# Search for the share of I replaced by Br that gives ThPbI6 (P-31c) the wanted lattice parameter c

For ThPbI6 (P-31c), the share of I replaced by Br was sought at which the calculated lattice parameter c equals 13.7631 Å within 0.0400 Å. All runs used r2SCAN in the unnamed plane-wave code. Only the settings 0, 16.7, 66.7, 91.7 and 100 % were accessible in the calculations.

A value of 13.4988 Å is obtained in the first run, at 91.7 %.
One value that is too low does not indicate how the setting should change, so 66.7 % is tried next and gives 13.7505 Å.
The result meets the target of 13.7631 Å within the tolerance, which ends the search.